The runs below search 8 crystals of the NiAs type for one with a maximum zone-centre phonon frequency without LO shift of 212.4 cm⁻¹, within 8.0 cm⁻¹. Candidates are taken in turn, and each is calculated with LDA in GPAW 26.7.0. For each candidate, the volume per atom is already available from earlier calculations and is collected in the table that follows.

```
candidate	volume per atom (Å³)
CoTe	16.179
NbS	14.804
RhSn	18.339
CoSb	15.731
PdGe	16.137
CoBi	17.443
GeSn	22.758
AlP	15.622
```

Earlier results for crystals of the NiAs type show that those with a larger volume per atom mostly have a lower maximum zone-centre phonon frequency without LO shift, and this guided the choice of candidates.

A first calculation, for CoBi, returns 239.4 cm⁻¹. Being above the target, this calls for a larger volume per atom. The next candidate is therefore RhSn, whose volume per atom of 18.339 Å³ leads to 213.8 cm⁻¹. This crystal is therefore the one the search was looking for, found after two runs.